**Which of the crystals of two elements has the wanted volume per atom**

We look for a crystal among 11 crystals of two elements with a volume per atom of 8.51 Å³. A result within 0.90 Å³ counts. Each candidate is calculated on its own with optB86b-vdW in VASP 6.6.1. The following table lists the mean atomic mass of the candidates, which is already known.

```
candidate,structure,mean atomic mass (u)
SrMg2,P6_3/mmc,45
SiSe2,fluorite,62
GaAs,wurtzite,72
TiO,WC type,32
HfTe2,CdI2 type,145
ZrSe2,CdI2 type,83
MgI2,CdI2 type,93
CdO,rock salt,64
Mg3Sb2,P-3m1,63
GeSe,R3m,76
BN,R3m,12
```

Earlier results for crystals of two elements show a trend. Those with a higher mean atomic mass mostly have a larger volume per atom. I used this to choose the next candidate.

Our first candidate is Mg3Sb2, with a calculated volume per atom of 26.18 Å³.

Since the result is too high, we look for a lower mean atomic mass. BN has 12 u. Its result is 8.77 Å³.

This is within the tolerance of the target. So this is the crystal we were looking for.